Which of 9 films with (111) faces has a surface energy of 2.61 J/m², to within 0.08 J/m²? Calculations with PBEsol in VASP 6.6.1, one candidate at a time, answer this. Earlier calculations give the following mean nearest-neighbour distances for the candidates.

| candidate | crystal structure | film | mean nearest-neighbour distance (Å) |
|---|---|---|---|
| Mg3Cd(111) | Cu3Au type | 12.7 Å | 3.103 |
| LiAl3(111) | Cu3Au type | 11.6 Å | 2.800 |
| LuPd3(111) | Cu3Au type | 6.9 Å | 2.800 |
| Cu2O(111) | Pn-3m | 4.9 Å | 1.824 |
| Nb(111) | bcc | 8.5 Å | 2.673 |
| Mo(111) | bcc | 8.1 Å | 2.561 |
| Ir3Mo(111) | Cu3Au type | 8.9 Å | 2.614 |
| Fe3Pt(111) | Cu3Au type | 10.6 Å | 2.576 |
| LaSn3(111) | Cu3Au type | 5.5 Å | 3.199 |

In earlier work on films with (111) faces, the surface energy has generally been lower where the mean nearest-neighbour distance is larger, so we pick candidates with that in mind.

We start with LaSn3(111), which gives 0.68 J/m². Too low, then, so we look for a smaller mean nearest-neighbour distance and pick Mo(111) (2.561 Å). The result is 3.38 J/m². Too high, then, so we look for a larger mean nearest-neighbour distance and pick LiAl3(111) (2.800 Å). The result is 0.90 J/m². From a straight line through the last two results, the mean nearest-neighbour distance we want is about 2.635 Å. The nearest remaining candidate is Ir3Mo(111) (2.614 Å), giving 2.62 J/m². This is the crystal we were looking for, so the search ends here.